The task is to find the biaxial strain in the (0001) plane at which GaInN2 (P3m1) has a mean nearest-neighbour distance of 1.993 Å, within 0.001 Å. The runs use PBEsol in VASP 6.6.1. The set of possible settings is fixed. It consists of -1.2, 0, +1.2 and +2.4 %.

First run: -1.2 %, giving 1.984 Å.

Because stretching a crystal usually moves its atoms apart and the current value is too low, the next setting to try is 0 %. This yields 1.993 Å. That meets the tolerance, and the search stops after two runs.